The target is a density of 5.391 g/cm³, within 0.100 g/cm³. The candidates are 9 crystals that contain selenium. Each is calculated in turn with PBE in VASP.

We already know the mean atomic mass of every candidate. The table lists these values.

```
candidate,structure,mean atomic mass (u)
LiSe6,Pm-3m,68.7
MgSe,zinc blende,51.6
Zn4Se3S,Pmm2,66.3
Zn2CdSe3,P-4m2,80.0
NaCaSe6,Fm-3m,67.1
ZnBe2Se3,P1,53.4
BeSe5,P-62m,67.3
MgCdSe2,P-3m1,73.7
NbSnSe4,F-43m,87.9
```

For crystals that contain selenium, mean atomic masses and densities mostly rise together in earlier results. So a higher mean atomic mass points to a higher density. The choice follows this rule.

The search begins with NaCaSe6. It gives 2.841 g/cm³.

The value falls short of the target. We pick a higher mean atomic mass. Zn2CdSe3 has 80.0 u and yields 5.671 g/cm³.

The value is too high. We choose MgCdSe2, whose mean atomic mass is lower, at 73.7 u. It returns 5.451 g/cm³.

That is the crystal we wanted. The search took three runs.